We looked for a crystal with a longitudinal speed of sound of 6.799 km/s, give or take 0.020 km/s, among 11 crystals that contain nickel. Candidates were calculated one by one with MEAM in LAMMPS 22 Jul 2025.

Earlier calculations have already provided the mean nearest-neighbour distance for all candidates. They are:

```
candidate	structure	mean nearest-neighbour distance (Å)
Mn2FeCo3Ni6	Pmm2	2.51
MnFe2Co2Ni7	P-4m2	2.50
MnCo3Ni	R3m	2.50
MnFeNi2	Pmmm	2.53
Mn3Co2Ni7	Pmmm	2.51
Fe8Co7Ni	P4/mmm	2.47
MnFe4Co6Ni5	Fmmm	2.50
Cr5Ni	Cmmm	2.46
Fe2CoNi2	I4mm	2.49
MnFeCo3Ni3	P-4m2	2.50
MnFe4Ni11	Cm	2.50
```

The choice is guided by earlier results for crystals that contain nickel, where the longitudinal speed of sound is mostly lower when the mean nearest-neighbour distance is larger. First up is MnFe2Co2Ni7. Its longitudinal speed of sound comes out at 5.945 km/s. Too low. We move to a smaller mean nearest-neighbour distance and try Cr5Ni (2.46 Å), which gives 6.805 km/s. That fits, so the search stops with this crystal.